**Screening crystals of three elements by minimum direct gap**

Among 9 crystals of three elements, we want one whose minimum direct gap is 1.1 eV, within 0.1 eV. The minimum direct gap is calculated for each candidate in turn, with SCAN in VASP. The geometries were taken as relaxed with r2SCAN, a different method from the one used for these results. The table gives the mean atomic mass of each candidate, which is known in advance.

| candidate | structure | mean atomic mass (u) |
|---|---|---|
| MgGeP2 | I-42d | 39.7 |
| LiGaO2 | Pna2_1 | 27.2 |
| CaSO4 | Cmcm | 22.7 |
| Al2CdS4 | I-4 | 42.1 |
| BaMoSe4 | I4_1/a | 91.5 |
| ScAl3N4 | Cm | 22.7 |
| AgNbO3 | R3c | 49.8 |
| BaBiO3 | C2/m | 78.9 |
| Al2CO | P-6m2 | 20.5 |

For crystals of three elements, earlier results point to a trend: as the mean atomic mass goes up, the minimum direct gap mostly goes down. So a higher mean atomic mass suggests a smaller minimum direct gap, and we pick accordingly.

Our first run is on LiGaO2, which gives 3.8 eV. Too high. Next is AgNbO3, whose mean atomic mass is higher at 49.8 u, and it gives 2.4 eV. From the last two runs, a linear estimate suggests a mean atomic mass near 70.8 u. BaBiO3 is closest among the rest at 78.9 u, and it comes out at 1.2 eV. That matches the target of 1.1 eV, and the search ends with this crystal.